The runs below search 11 crystals of three elements for one whose elastic constant C12 is 107 GPa, allowing 4 GPa either way. Each run covers one candidate and uses rigid-ion Morse in LAMMPS.

Listed below is the mean nearest-neighbour distance for each candidate, known from calculations carried out earlier.

| candidate | structure | mean nearest-neighbour distance (Å) |
|---|---|---|
| MgZn4O5 | R-3m | 2.0891 |
| Sr3MgO4 | P4/mmm | 2.3547 |
| BaSnO3 | cubic perovskite | 2.2335 |
| SiGeO4 | P-42_1m | 1.8376 |
| Mn2NiO3 | P-3m1 | 2.1659 |
| Ba6GeO8 | Fm-3m | 2.3346 |
| Sr4ZrO6 | R-3c | 2.2801 |
| MnZnO2 | P3m1 | 1.9895 |
| Mg3ZnO4 | Pm-3m | 2.1112 |
| Ba2SrO3 | P-3m1 | 2.6702 |
| Mg2SiO4 | spinel | 1.7692 |

Among crystals of three elements, earlier results suggest that the elastic constant C12 mostly falls as the mean nearest-neighbour distance rises. The search uses this to choose the next candidate.

1. First, Sr3MgO4 is calculated. Its elastic constant C12 is 71 GPa.
2. That is below the target. The next candidate therefore has a smaller mean nearest-neighbour distance: Mg3ZnO4, at 2.1112 Å, which gives 109 GPa.

This is the crystal that was looked for, found after two runs.